## Determination of the pressure at which LaGa2BiO6 (P4/mmm) attains a specified lattice parameter a

For LaGa2BiO6 (P4/mmm), the pressure is to be found at which the lattice parameter a equals 3.831 Å within 0.004 Å. Runs are made with PET-OMat-S in UPET 0.3.1. Only the settings 0, 3, 6, 9 and 12 GPa can be used for runs.

The initial run is carried out at 6 GPa and gives 3.868 Å. Because pressure usually shortens the lattice parameters, a value that is too high indicates on which side the search should continue. Accordingly, 12 GPa is tried next, and 3.831 Å is obtained. The result agrees with the target, 3.831 Å, to within the tolerance. The search is therefore stopped.